Which of 10 films that contain oxygen has a band gap of 4.2 eV, within 0.2 eV? I calculate the band gap with PBEsol in VASP, one candidate at a time. Before starting, I list the mean nearest-neighbour distance of the candidates, which earlier calculations have already provided.

```
candidate       crystal structure                    film  mean nearest-neighbour distance (Å)
KClO3(010)                 P2_1/m                   8.4 Å                                1.735
MnAsO3(11-20)                 R3m                   5.5 Å                                1.827
RuO2(100)                  rutile                   4.5 Å                                1.888
WSnO4(100)                   Cmmm                   6.8 Å                                1.941
YCuSO(11-20)                  R3m                  11.4 Å                                2.159
Ti2SeO3(001)                    –  9 Å, Se at the surface                                1.916
Mn2CdO3(001)                    –  7 Å, Mn at the surface                                2.199
Mg3Zn2O5(010)                Immm                   8.5 Å                                2.101
BiVO4(110)               I4_1/amd                  10.3 Å                                1.807
La2MgTiO6(010)             P2_1/c                   8.4 Å                                2.017
```

For films that contain oxygen, a larger mean nearest-neighbour distance has mostly gone with a smaller band gap in earlier results, and this guides my choice. The first candidate is WSnO4(100), and its band gap comes out as 0.0 eV. Too low. The next candidate should have a smaller mean nearest-neighbour distance, so I pick KClO3(010) (1.735 Å), which gives 5.1 eV. From a linear estimate through the last two results, I expect the target near a mean nearest-neighbour distance of 1.771 Å. The closest remaining candidate is BiVO4(110), at 1.807 Å. It yields 2.5 eV. After three runs, I have not found the crystal I am looking for. The results so far and the rule that guided the search put its mean nearest-neighbour distance between 1.735 Å and 1.807 Å, but none of the candidates I have not yet tried falls in that range. The closest result was for KClO3(010), at 5.1 eV.